The question was at which biaxial strain in the (001) plane CoSi2 (fluorite) would have a density of 5.108 g/cm³, to within 0.009 g/cm³. Calculations with LDA in VASP 6.6.1 were used to answer it. The only settings at which runs could be carried out were -2, -1, 0, +1 and +2 %.

The first setting tried was 0 %, and the result was 5.177 g/cm³. At this point the value was too high. From physics, stretching a crystal usually lowers its density. Following this, +1 % was run next and gave 5.132 g/cm³. A linear estimate based on the last two runs gave about +1.5 %. The run at the nearest available setting, +2 %, gave 5.085 g/cm³. The search stopped with no setting inside the tolerance. Between the neighbouring settings +1 % and +2 % the result passed 5.108 g/cm³, but neither point was near enough. The closest was +2 %, which gave 5.085 g/cm³. Drawing a straight line between the two results gave roughly +1.5 % for the target.

Every calculation mentioned so far is shown in the table below, listed in the order in which it was run.

```
strain (%),density (g/cm³)
0,5.177
1,5.132
2,5.085
```